Which of 13 sheets that contain manganese has an ionisation energy of 6.57 eV, to within 0.05 eV? We calculate the ionisation energy with rev-vdW-DF2 in VASP, one candidate at a time. Below is the band gap of each candidate, taken from earlier calculations.

| candidate | form | band gap (eV) |
|---|---|---|
| MnCdCl4 | single layer | 1.9 |
| MnZnBr4 | single layer | 1.4 |
| MnBi2S4 | 2 layers | 0.9 |
| TiMnI6 | 2 layers | 0.3 |
| MnSnCl6 | single layer | 1.2 |
| MnGeP2Se6 | single layer | 0.7 |
| MnI2 | 2 layers | 0.9 |
| MnCl2 | 3 layers | 1.5 |
| MnNi2Cl6 | 2 layers | 0.5 |
| MnPtS4 | single layer | 0.5 |
| MnGeCl6 | single layer | 0.8 |
| MnBi2Te4 | 2 layers | 0.5 |
| MnSnP2S6 | single layer | 1.1 |

Among sheets that contain manganese, a larger band gap has mostly gone together with a higher ionisation energy in earlier results, and this guides our choice.

First we calculate TiMnI6 and find 5.67 eV. The value lies below the target. Moving to a larger band gap, we calculate MnSnP2S6, whose band gap is 1.1 eV, and get 5.69 eV. The result is below the target. We therefore try MnCdCl4, with a larger band gap of 1.9 eV, and obtain 6.56 eV. This is the crystal we were looking for, and the search ends here after three runs.